The question considered is which of 8 crystals that contain calcium reaches an effective electron mass of 1.20 mₑ, with a tolerance of 0.03 mₑ. The effective electron mass is computed candidate by candidate, with PBE in VASP.

The table below lists, for each candidate, the band gap obtained in earlier calculations.

| candidate | band gap (eV) |
|---|---|
| Ca2ZrSnO6 (P4/mmm) | 2.539 |
| CaZrO3 (Cm) | 3.090 |
| Ca2ZrSnO6 (Pmm2) | 2.434 |
| CaSc2SnO6 (R3) | 3.432 |
| Ca6GaN5 (P6_3/mcm) | 0.812 |
| Ca3ZnF8 (Cmmm) | 5.118 |
| CaCdF4 (Pmmn) | 4.132 |
| CaSc2ZrO6 (R3) | 4.303 |

In earlier results for crystals that contain calcium, the effective electron mass was mostly larger when the band gap was larger. This tendency is used to select among the candidates.

1. For CaSc2ZrO6, the first crystal calculated, the effective electron mass is 2.68 mₑ.
2. As the result exceeds the target, the next candidate should have a smaller band gap. Ca2ZrSnO6 (Pmm2), with 2.434 eV, yields 0.41 mₑ.
3. A straight line through the last two results puts the target at a band gap of about 3.084 eV. Of the remaining candidates, CaZrO3 comes nearest (3.090 eV) and gives 1.19 mₑ.

As the result falls within the tolerance, this crystal is the one the search was for.